Using PBEsol in VASP 6.6.1, we search for the biaxial strain in the (0001) plane that gives LiO (P6_3/mmc) a static permittivity of 8.39, within 0.07. The settings available for the runs were -1.5, -0.75, 0, +0.75 and +1.5 %, and no others.

The search begins at 0 %, with a result of 8.99. That is too high, and one run does not tell us which way to go, so a second run follows at +0.75 %. It gives 9.35. The straight line through the last two points meets the target at roughly -1.25 %. At -1.5 %, the closest available setting, the result is 8.40. That is close enough to the target of 8.39, and the search stops after three runs.